At which pressure does the volume per atom of RbBr (rock salt) equal 36.787 Å³, within 0.400 Å³? PBE+SOC calculations in Quantum ESPRESSO are used to answer this. Runs are available at 0, 1, 2, 3 and 4 GPa and at no intermediate or further settings.

A first run at 0 GPa results in 43.132 Å³.

So far the result is too high. From physics, pressure lowers the volume per atom. Accordingly, 2 GPa was run next, and it gave 38.137 Å³.

The straight line through the two most recent results crosses the target at about 2.5 GPa. At 3 GPa, the nearest setting available, the result is 36.541 Å³.

This is sufficiently close to the target of 36.787 Å³, so the search ends after three runs.